# The biaxial strain in the (001) plane at which Mg3TeC (Pm-3m) reaches a target mean nearest-neighbour distance

We ask at which biaxial strain in the (001) plane the mean nearest-neighbour distance of Mg3TeC (Pm-3m) reaches 2.426 Å within 0.003 Å, and answer this with PBEsol calculations in VASP. We compute this quantity only at -2.4, -1.2, 0, +1.2 and +2.4 %.

We start at -2.4 % and obtain 2.375 Å. The value so far is too low. Since stretching a crystal usually moves its atoms apart, the next run uses 0 %, which gives 2.415 Å.

The straight line through the two most recent points crosses the target at roughly +0.7 %. Running at +1.2 %, as close as the settings allow, gives 2.420 Å. A linear estimate from the last two runs puts the target near +2.6 %, so we run at +2.4 %, the closest available setting, and obtain 2.427 Å. The result meets the tolerance, and no further runs are needed.